**Screening crystals that contain ruthenium for a target Debye temperature**

To identify which of 15 crystals that contain ruthenium has a Debye temperature of 353.0 K, within 9.0 K, candidates are calculated singly with PBE in VASP 6.6.1.

Values of volume per atom for all candidates are available from previous calculations:

```
candidate          volume per atom (Å³)
RuP2 (Pnnm)                      14.690
Sc2AlRu3 (P-3m1)                 15.544
Co2RhRu (P4/mmm)                 12.290
NbCoRu2 (P4/mmm)                 13.869
RuSb2 (Pnnm)                     21.804
VRuSi2 (P4/mmm)                  12.821
RuAs2 (Pnnm)                     17.176
AlRu2Mo (Heusler)                14.290
NiRuSi2 (Pmn2_1)                 13.003
Ru2Sb2TeS (P2_1)                 20.785
Sc3Cu2Ru (P-3m1)                 17.058
RuSi (P2_13)                     13.271
ScRu3C (Pm-3m)                   13.544
Ru4Si3Ge (R3)                    13.621
MnRu (CsCl type)                 13.380
```

In earlier results for crystals that contain ruthenium, the Debye temperature is mostly lower when the volume per atom is larger. This relation is used to select the next candidate.

The calculation for RuAs2, chosen first, gives a Debye temperature of 462.2 K.

The value lies above the target, so Ru2Sb2TeS, whose volume per atom is larger at 20.785 Å³, is calculated next. It gives 366.2 K.

Linear estimation from the last two results places the target near a volume per atom of 21.281 Å³. The closest remaining candidate is RuSb2, at 21.804 Å³, which gives 352.6 K.

This lies inside the tolerance, which identifies this crystal as the one sought.